Which of 9 gallium-doped crystals has a change in volume per atom of 0.52 %, within 0.03 %, is determined with PBEsol in the unnamed code, the change in volume per atom being calculated for one candidate at a time. The candidates are listed below together with their distance to the site's neighbours, taken from earlier calculations.

```
candidate,crystal structure,defect,mean distance to neighbours (Å)
Si2GeO6,C2,"Ga-doped, cell of 36 atoms",1.819
PdPtSi2,Pmc2_1,"Ga-doped, cell of 32 atoms",2.677
ScIn3S6,R3,"Ga-doped, cell of 40 atoms",2.509
AlFe,CsCl type,"Ga-doped, cell of 32 atoms",2.440
Ba3Zn2Au2P4,P-3m1,"Ga-doped, cell of 44 atoms",2.519
ZnCdHgTe3,P3m1,"Ga-doped, −2.4% biaxial strain in the (0001) plane, cell of 24 atoms",2.678
MgZn7O8,Amm2,"Ga-doped, cell of 32 atoms",1.887
TiAl3,Cu3Au type,"Ga-doped, cell of 64 atoms",2.791
FeSi,CsCl type,"Ga-doped, cell of 32 atoms",2.413
```

Earlier results for gallium-doped crystals show that a larger distance to the site's neighbours mostly goes with a smaller change in volume per atom. This is used to guide the choice.

As the first candidate, Ga-doped ScIn3S6 is calculated, and its change in volume per atom comes out as -1.12 %. Too low a value is obtained, so the search moves to a smaller distance to the site's neighbours. For Ga-doped Si2GeO6, with 1.819 Å, the result is 1.43 %. As the value is too high, Ga-doped AlFe is calculated next, its distance to the site's neighbours being larger at 2.440 Å. The result is 0.07 %. This is too low, so a crystal with a smaller distance to the site's neighbours is taken next: Ga-doped FeSi, with 2.413 Å. It gives 0.52 %. With this result, the search is concluded. This crystal meets the target.